### Finding the strain along [110] under uniaxial stress that gives Sr3Hf2O7 (I4/mmm) its wanted transverse strain

We ask at which strain along [110] under uniaxial stress the transverse strain of Sr3Hf2O7 (I4/mmm) reaches -0.571 %, within 0.060 %, and answer this with calculations using PBEsol in VASP. Runs are available at -2, -1, +1 and +2 % and at no other settings.

The first run, at -2 %, gives 0.592 %. The search now has a value that is too high. Because a crystal that is stretched in one direction usually shrinks across it, it turns to -1 %, and this run produces 0.291 %. From the last two runs, a linear estimate gives about +1.9 %. The nearest setting we can use is +2 %, which yields -0.550 %. With this result inside the tolerance, the search concludes.

The runs discussed above appear in order in the following table.

```
strain (%)  transverse strain (%)
-2                          0.592
-1                          0.291
2                          -0.550
```